## Locating a target density for TaNbP2 (Imm2) by varying the biaxial strain in the (001) plane

The question is at which biaxial strain in the (001) plane the density of TaNbP2 (Imm2) reaches 8.57 g/cm³, to within 0.01 g/cm³. Calculations with SevenNet at the SevenNet-l3i5 level are used to answer it. Calculations are, however, available only at 0, +0.5, +1 and +1.5 %, so the answer must be drawn from these settings alone.

The calculation at 0 % returns 8.70 g/cm³.
It is known that stretching a crystal usually lowers its density. As the result obtained so far is too high, the search moves accordingly to +1 %, where the value is 8.62 g/cm³.
Drawing a straight line through the two most recent results, one expects the target at roughly +1.62 %. At +1.5 %, the nearest available setting, the value is 8.57 g/cm³.
This agrees with the target of 8.57 g/cm³ to within the tolerance, and the search ends after three runs.